# Reaching a target volume per atom in FeRuBi2O6 (R3) by adjusting the strain along [0001] under uniaxial stress

Which strain along [0001] under uniaxial stress gives FeRuBi2O6 (R3) a volume per atom of 13.069 Å³, within 0.010 Å³? Calculations with MACE-MPA-0, carried out in MACE, settle this. No settings other than -1.6, -0.8, 0, +0.8 and +1.6 % can be run.

The initial run is made at -0.8 % and gives 12.940 Å³. The value so far is too low. It is known that stretching a crystal usually gives it more volume. The next run therefore uses +0.8 %, which gives 13.045 Å³. The direction was correct, but the step was too short. The search continues at +1.6 %, which yields 13.100 Å³. The settings +0.8 % and +1.6 % are neighbours, and their results enclose the target of 13.069 Å³. Both fall outside the tolerance. Of the two, +0.8 % is closer, with 13.045 Å³. The target would be reached at about +1.15 % on a straight line between them.